One by one, 10 crystals that contain cobalt can be calculated with PBEsol in SIESTA. The question is which of them has a degree of spin polarisation near the Fermi level of 38.27 %, within 4.00 %. The atomic positions and cell shapes were taken from r2SCAN relaxations done beforehand. We already have the mean atomic mass of each crystal, as listed here.

```
candidate,structure,mean atomic mass (u)
Co3Ni3PtW,P-4m2,91
MnInCo2,Heusler,72
Fe2CoPt5,I4/mmm,143
CoCu2Sn,P-6m2,76
Nb3Co3Si2Ge,P-6,65
La2CoCuO6,R-3,50
Rb2ZnCoCl6,P-3m1,51
CdCo4O5,I-4m2,43
MnCo5Pt2,I4/mmm,92
RbCoCl3,P6_3/mmc,50
```

The search is guided by earlier results for crystals that contain cobalt, in which a higher mean atomic mass usually came with a lower degree of spin polarisation near the Fermi level.

Calculated first, RbCoCl3 yields a degree of spin polarisation near the Fermi level of 99.93 %. That is too high, so the next candidate should have a higher mean atomic mass: MnCo5Pt2, at 92 u. It gives 48.43 %. The value is above the target, so the next choice is Fe2CoPt5, with a higher mean atomic mass of 143 u, and it gives 38.70 %. That matches the target of 38.27 % within the tolerance, so the search ends with this crystal.